### Finding the share of Ta replaced by Bi that gives Ta2NbN3 (P-6) its target distance to the site's neighbours

We want the share of Ta replaced by Bi at which the distance to the site's neighbours of Ta2NbN3 (P-6) comes to 2.358 Å, give or take 0.020 Å. Calculations with MACE-MPA-0 in MACE should tell us. Keep in mind that the calculations can only be done at 0, 8.33, 16.67 and 25 %.

At 8.33 %, the first result is 2.279 Å.
Too low so far. One run is not enough to know which way to go, so a second one at 16.67 % follows, giving 2.302 Å.
The last step went the right way but not far enough, so we go further, to 25 %. It gives 2.359 Å.
Good enough: it is inside the tolerance band around 2.358 Å, so no further runs are needed.